**Tuning the entropy at 298 K of BP (zinc blende) by share of B replaced by Al**

The aim is to find the share of B replaced by Al that gives BP (zinc blende) an entropy at 298 K of 18.53 J/(K·mol of atoms), to within 0.50 J/(K·mol of atoms). Runs with PET-OMAD-S in UPET 0.3.1 settle the question. Runs are available only at the following settings: 0, 33.3, 66.7 and 100 %.

A first run at 33.3 % yields 14.03 J/(K·mol of atoms). The result falls short of the target. A second run at 100 % is needed to see which way to go, and it gives 21.56 J/(K·mol of atoms).

A linear estimate based on the last two runs suggests 73 %. Since 66.7 % is the nearest setting available, that is where the next run goes. It gives 18.20 J/(K·mol of atoms). This result is close enough to the target of 18.53 J/(K·mol of atoms), and the search stops after three runs.